For Ca4SbBr2N (I-4m2), the task is to tune the pressure until the lattice parameter c is 12.090 Å to within 0.020 Å. The calculations were done with revPBE+D3(BJ) in CP2K. The calculations can only be done at 0, 1, 2, 3 and 4 GPa. Any answer has to come from that set.

At 0 GPa, the first calculation comes out at 12.207 Å.

As the value is too high and pressure usually shortens the lattice parameters, the search shifts to 2 GPa. That run gave 11.997 Å.

A straight-line fit to the last two runs points to about 1.1 GPa. The nearest setting is 1 GPa, with a result of 12.097 Å.

That sits within the tolerance of the target, so no further runs are needed. Total: three runs.